Among 14 crystals of the CsCl type, one with a lattice parameter a of 3.077 Å is sought. The tolerance is 0.050 Å. Candidates are calculated one after the other with LDA in the unnamed plane-wave code.

The mean atomic mass needs no calculation here. The known values are listed below.

```
candidate,mean atomic mass (u)
GaNi,64.21
SrTe,107.61
CuPd,84.98
TlCl,119.91
TiPd,77.14
CaO,28.04
HfRu,139.78
GdRh,130.08
BeNi,33.85
BePd,57.72
TlBr,142.14
TiOs,119.05
TlI,165.64
RbBr,82.69
```

Earlier results for crystals of the CsCl type show a trend. Those with a higher mean atomic mass mostly have a larger lattice parameter a. This guides the choice. The rule applies only to crystals of the CsCl type.

The opening candidate is RbBr, with a result of 3.967 Å. The result is too high. Next comes CaO, with a lower mean atomic mass of 28.04 u. Its value is 2.848 Å. The last two results suggest, on a straight line, a mean atomic mass of about 39.22 u. The nearest candidate still open is BeNi (33.85 u). Its result is 2.555 Å. For BeNi, the value went the wrong way. The rule of thumb failed here. The mean atomic mass alone does not decide. The search continues. As the result is too low, TiPd is calculated next, its mean atomic mass of 77.14 u being higher. It yields 3.103 Å. With 3.103 Å, TiPd is close enough to 3.077 Å. The search ends here.